The question to be answered is at which biaxial strain in the (0001) plane the volume per atom of CaAgGe (P-62m) reaches 21.573 Å³, within 0.020 Å³. It is answered by calculations with r2SCAN in GPAW. It is assumed that runs are possible at 0, +0.5, +1 and +1.5 % and at no other settings.

A starting value of 21.799 Å³ is obtained at +1.5 %. It is known that stretching a crystal usually gives it more volume. With the current value too high, the setting is therefore moved to +1 %, and 21.684 Å³ is obtained. A straight line through the last two runs reaches the target at about +0.52 %. The nearest available setting is +0.5 %, which gives 21.564 Å³. This value is accepted, as it lies within the tolerance of the target.